Share of Te replaced by Se needed for a chosen mean nearest-neighbour distance in MgTe (wurtzite)

For MgTe (wurtzite), I need the share of Te replaced by Se that brings the mean nearest-neighbour distance to 2.60 Å, within 0.01 Å. The runs use LDA in Quantum ESPRESSO 7.5. The available settings are 0, 25, 50, 75 and 100 %, and nothing in between.

I start at 100 %. It gives 2.54 Å. I started at one end of the available settings and the value was too low. Every remaining setting lies on one side. With 50 % the value is 2.60 Å. This is close enough to 2.60 Å. The search ends after two runs.